## Thickness of a hydrogen-capped film with (100) faces required for a given electron affinity of SiGe (Pmma)

The question is which thickness of a hydrogen-capped film with (100) faces brings the electron affinity of SiGe (Pmma) to 3.53 eV, within 0.03 eV. It is answered by PBEsol calculations carried out with VASP 6.6.1. Runs are available at 3.9, 5.9, 7.9 and 9.8 Å and at no intermediate or further settings.

At 5.9 Å, the first calculation gives 3.23 eV. The result is too low. A second run at 9.8 Å is needed to see the direction of the change and gives 3.51 eV. This meets the target within the tolerance. The search stops here, with two runs made in total.